Targeting a specified mean nearest-neighbour distance in Mo (bcc) through control of share of Mo replaced by V

At what share of Mo replaced by V does Mo (bcc) attain a mean nearest-neighbour distance of 2.668 Å, to within 0.008 Å? Calculations with MS-PBEl in VASP are used to answer this. Within this study, a crystal can be evaluated at 0, 25, 50, 75 and 100 % only.

The search begins at 50 %, where the result is 2.651 Å. The result lies below the target. To establish which way to proceed, the calculation is repeated at 25 %, with the result 2.691 Å. The adjacent settings 25 % and 50 % enclose the target of 2.668 Å between their results, and no further setting lies between them. Neither result is within the tolerance. The closest result is that of 50 %, 2.651 Å, and a straight line between the two reaches the target near 39 %.